**Finding the pressure that gives Li2NbAgO4 (P-6m2) a desired lattice parameter c**

This section seeks the pressure at which Li2NbAgO4 (P-6m2) attains a lattice parameter c of 8.986 Å, to within 0.040 Å, using PET-MAD-S 1.6 as implemented in UPET 0.3.1. Calculations are available only at 0, 4, 8 and 12 GPa, so the answer can be given only in terms of these settings.

Starting at 0 GPa, the first run returns 9.613 Å. The present value is too high. Given that pressure usually shortens the lattice parameters, the appropriate step is towards 4 GPa, and the run at that setting returned 9.235 Å. The last two runs, joined by a straight line, suggest that the target lies at about 6.6 GPa. The next run therefore uses 8 GPa, the nearest setting available, and gives 8.988 Å. Since this agrees with the target of 8.986 Å within the tolerance, no further runs are needed.